# Screening point defects in crystals that contain silicon by maximum gap near the Fermi level

Goal: a maximum gap near the Fermi level of 4.2 eV, to within 0.1 eV. The candidates are 15 point defects in crystals that contain silicon. r2SCAN calculations in GPAW 26.7.0 are run for one at a time.

The distance to the site's neighbours of every candidate is known from earlier calculations. Here they are.

```json
[
  {"candidate": "Si5Ge3", "crystal structure": "Cm", "defect": "Ga-doped, cell of 32 atoms", "mean distance to neighbours (Å)": 2.42},
  {"candidate": "Si5Ge7", "crystal structure": "P3m1", "defect": "Sb-doped, cell of 36 atoms", "mean distance to neighbours (Å)": 2.62},
  {"candidate": "Si4GeSn", "crystal structure": "P3m1", "defect": "4.17% P", "mean distance to neighbours (Å)": 2.49},
  {"candidate": "Si4Ge", "crystal structure": "Cm", "defect": "Mg-doped, cell of 30 atoms", "mean distance to neighbours (Å)": 2.57},
  {"candidate": "SiGeSnN4", "crystal structure": "Imma", "defect": "Sb-doped, cell of 28 atoms", "mean distance to neighbours (Å)": 2.09},
  {"candidate": "SiO2", "crystal structure": "rutile", "defect": "6.25% H", "mean distance to neighbours (Å)": 1.85},
  {"candidate": "SiGe2Sn", "crystal structure": "I-42d", "defect": "As-doped, cell of 32 atoms", "mean distance to neighbours (Å)": 2.58},
  {"candidate": "Si4Sn", "crystal structure": "C2/m", "defect": "25% Bi", "mean distance to neighbours (Å)": 2.70},
  {"candidate": "Ru4Si3Ge", "crystal structure": "R3", "defect": "As-doped, cell of 32 atoms", "mean distance to neighbours (Å)": 2.76},
  {"candidate": "Si3Ge2", "crystal structure": "R-3m", "defect": "Sb-doped, cell of 30 atoms", "mean distance to neighbours (Å)": 2.60},
  {"candidate": "SrSiO3", "crystal structure": "cubic perovskite", "defect": "Na-doped, cell of 40 atoms", "mean distance to neighbours (Å)": 2.58},
  {"candidate": "Si3Ge3N8", "crystal structure": "R3", "defect": "O-doped, cell of 28 atoms", "mean distance to neighbours (Å)": 1.89},
  {"candidate": "Si", "crystal structure": "C2/m", "defect": "6.25% Ga", "mean distance to neighbours (Å)": 2.45},
  {"candidate": "Ge2SiN4", "crystal structure": "spinel", "defect": "In-doped, cell of 28 atoms", "mean distance to neighbours (Å)": 2.14},
  {"candidate": "SiC", "crystal structure": "wurtzite", "defect": "P-doped, cell of 48 atoms", "mean distance to neighbours (Å)": 2.16}
]
```

A rule from earlier results applies to point defects in crystals that contain silicon. Those with a larger distance to the site's neighbours mostly have a smaller maximum gap near the Fermi level. So the distance to the site's neighbours guides the choice.

For As-doped Ru4Si3Ge, the first candidate, the calculation gives 0.2 eV.

This falls short. A smaller distance to the site's neighbours should help, so O-doped Si3Ge3N8 is tried. Its distance to the site's neighbours is 1.89 Å, its result 3.2 eV.

The value is below the target. Next is SiO2 with 6.25% H, with a smaller distance to the site's neighbours of 1.85 Å. It gives 4.2 eV.

Close enough. This is the crystal with a result near 4.2 eV, and no more candidates are needed.